This entry determines the biaxial strain in the (0001) plane at which CaZn2P2 (P-3m1) attains a volume per atom of 18.6 Å³, within a tolerance of 0.1 Å³. The calculations use SCAN and were run in GPAW 26.7.0. Calculations can be performed only at the following settings: -2, -1, 0, +1 and +2 %.

The search begins at 0 %, where the value obtained is 18.9 Å³.

The next run uses -1 % and gives 18.6 Å³. This setting was chosen because the value so far was too high, and stretching a crystal usually gives it more volume. The result is thus close enough to the target, and the search is complete after two runs.